Finding the biaxial strain in its plane that gives V2SeS3 (single layer) a chosen band gap

We seek the biaxial strain in its plane at which V2SeS3 (single layer) has a band gap of 0.370 eV, to within 0.020 eV, and we use r2SCAN+rVV10 in VASP 6.6.1 to find it. The geometries rest on r2SCAN, with which we relax each crystal before the calculations reported here. Our calculations admit no settings other than 0, +1, +2 and +4 %.

At 0 %, the starting point, the calculation yields 0.497 eV.

With the first run at the outermost setting and its value too high, all remaining settings lie on a single side. The calculation therefore continues with +2 %, which yields 0.360 eV.

This lies within the tolerance, and the search ends after two runs.